# Strain along [100] under uniaxial stress needed for a chosen uniaxial stress in ZrHf2TiO8 (I-42m)

I want the strain along [100] under uniaxial stress at which the uniaxial stress of ZrHf2TiO8 (I-42m) reaches −4.901 GPa, within 0.500 GPa. I calculate it with PET-OMAD-S in UPET 0.3.1. Runs are possible at -1.6, -0.8, +0.8 and +1.6 % only.

I start at +0.8 %. It gives 2.278 GPa. The value so far is too high. Since more stretching needs more tensile stress, I moved to −1.6 %, which gave −4.923 GPa. This is close enough to −4.901 GPa. The search ends after two runs. An interpolation between runs puts −4.901 GPa at about −1.593 %.